Among 11 crystals that contain hafnium, which one has a shear modulus close to 99 GPa? We accept anything within 3 GPa. Each run is a SevenNet-l3i5+D3(BJ) calculation in SevenNet. We start from what earlier calculations give us. That is the formation energy of every candidate, listed below.

```json
[
  {"candidate": "ZrHfGe2O8", "structure": "I-4", "formation energy (eV/atom)": -2.6362},
  {"candidate": "ZrHfTiSnO8", "structure": "P2", "formation energy (eV/atom)": -2.8864},
  {"candidate": "BaSrHfTiO6", "structure": "Pmm2", "formation energy (eV/atom)": -3.3289},
  {"candidate": "HfSn3Se6S2", "structure": "P3m1", "formation energy (eV/atom)": -0.6727},
  {"candidate": "HfO2", "structure": "rutile", "formation energy (eV/atom)": -3.5859},
  {"candidate": "Ba4ZrHf2PbO12", "structure": "I4/mmm", "formation energy (eV/atom)": -3.0202},
  {"candidate": "HfSn2Se5S", "structure": "Cm", "formation energy (eV/atom)": -0.7318},
  {"candidate": "Ba2Hf7S16", "structure": "R-3", "formation energy (eV/atom)": -1.7521},
  {"candidate": "BaCaHf2O6", "structure": "P4/mmm", "formation energy (eV/atom)": -3.4078},
  {"candidate": "ZrHf2S6", "structure": "C2/m", "formation energy (eV/atom)": -1.6772},
  {"candidate": "Hf2SiSnO8", "structure": "Pc", "formation energy (eV/atom)": -2.8107}
]
```

Here is a rule of thumb for crystals that contain hafnium. When the formation energy is higher, the shear modulus is mostly lower. Earlier results support this, and we use it to choose.

First up is Ba4ZrHf2PbO12, which gives 87 GPa.

We fell short. So we pick BaCaHf2O6, which has a lower formation energy of -3.4078 eV/atom. The result is 90 GPa.

That is too low. So we want a crystal whose formation energy is lower. We take HfO2, with a formation energy of -3.5859 eV/atom. It gives 97 GPa.

That result falls inside the tolerance. The search ends here with this crystal, after three runs.